This section seeks the pressure that brings the lattice parameter c of Zr4Al3C6 (P6_3/mmc) to 32.547 Å, within 0.030 Å. The calculations are done with PBEsol in VASP. Within this work, runs are possible at 0, 2.5, 5 and 10 GPa and at no other settings.

First, 0 GPa is tried, giving 32.826 Å. It is known that pressure usually shortens the lattice parameters. With the present value too high, the next run therefore uses 5 GPa, which yields 32.541 Å. Since this result is close enough to the target of 32.547 Å, the search ends. Between the runs, interpolation places exactly 32.547 Å at about 4.89 GPa.